Goal: find, among 12 crystals that contain copper, one with an elastic constant C44 of 39 GPa (±3 GPa). Each candidate is calculated in turn with PBEsol in the unnamed plane-wave code.

Earlier calculations give the volume per atom of each candidate:

```
candidate     structure  volume per atom (Å³)
Cu2RuMo          P4/mmm                 12.92
CoCuSn4          P4/mmm                 20.25
Cu2HgSiS4         I-42m                 18.76
Zr3Al3Cu2Rh       P-62m                 16.47
Cu4W               I4/m                 12.26
TiCuAg             P3m1                 14.92
AlNiCu             I4mm                 11.70
NbCuRhRu           P4mm                 13.99
CoCu3        Cu3Au type                 11.12
NiCu2Ag          I4/mmm                 12.39
FeCu3Se4          P-43m                 20.00
ZnCuO2            P-4m2                 11.46
```

Going by past results for crystals that contain copper, those with a larger volume per atom mostly show a lower elastic constant C44, and the candidate is chosen accordingly. Cu2RuMo goes first and gives an elastic constant C44 of 136 GPa. Too high. A larger volume per atom should help, so CoCuSn4 (20.25 Å³) comes next and yields 33 GPa. A straight line through the last two results puts the target at a volume per atom of about 19.82 Å³. Closest among those left is FeCu3Se4 (20.00 Å³), which gives 16 GPa. That went against the rule of thumb: FeCu3Se4 is further from the target, so more than the volume per atom matters. As the value fell short of the target, Cu2HgSiS4, whose volume per atom is smaller at 18.76 Å³, was calculated next and gave 40 GPa. This hits the target: Cu2HgSiS4 at 40 GPa, after four runs in total.